At what strain along [010] under uniaxial stress does the volume per atom of Al3AsPN (Imm2) come to 17.50 Å³, within a tolerance of 0.01 Å³? Calculations with vdW-DF-C09 in SIESTA are used to find out. For this question the available runs cover -1, -0.5, 0, +0.5 and +1 % only.

Starting at −1 %, the calculation gives 17.41 Å³. The value so far is too low, and since stretching a crystal usually gives it more volume, the next setting to try is −0.5 %, which gives 17.44 Å³. Taking a straight line through the previous two runs, the target falls at about +0.50 %, and the closest setting that can be used, +0.5 %, produces 17.50 Å³. This result lies within the tolerance, and the search ends.

Below, the same runs are set out one per row, following the order in which they were made.

| strain (%) | volume per atom (Å³) |
|---|---|
| −1 | 17.41 |
| −0.5 | 17.44 |
| 0.5 | 17.50 |